### Selection by band gap within a set of crystals that contain oxygen

To determine which of 12 crystals that contain oxygen has a band gap of 0.358 eV (tolerance 0.070 eV), successive PBE+D3(BJ) calculations were performed in VASP, one candidate at a time. The geometries were taken from earlier relaxations performed with PBE. The mean atomic mass of every candidate is known in advance and is given in the following table.

| candidate | structure | mean atomic mass (u) |
|---|---|---|
| Ga3InO6 | R3 | 42.0 |
| InAgO2 | R-3m | 63.7 |
| GeSn3O8 | Immm | 46.4 |
| Cu7AuO4 | C2/m | 58.8 |
| SrCuO2 | Cmcm | 45.8 |
| MgZn4CdO6 | Cm | 41.2 |
| GeSnO4 | P2/c | 42.6 |
| In2Ag3BiO6 | C2/m | 71.5 |
| SnO2 | rutile | 50.2 |
| KCu7O4 | C2/m | 45.7 |
| SiGeO4 | Cmmm | 27.5 |
| ZnIn4CuO8 | F-43m | 51.2 |

In previous work on crystals that contain oxygen, crystals with a higher mean atomic mass were found for the most part to have a smaller band gap. This observation informed the order in which candidates were examined. The first candidate, GeSnO4, gave a band gap of 1.270 eV. Since the value was too high, Cu7AuO4 was calculated next, its mean atomic mass of 58.8 u being higher. The result was 0.345 eV. This crystal thus satisfies the target of 0.358 eV and concludes the search.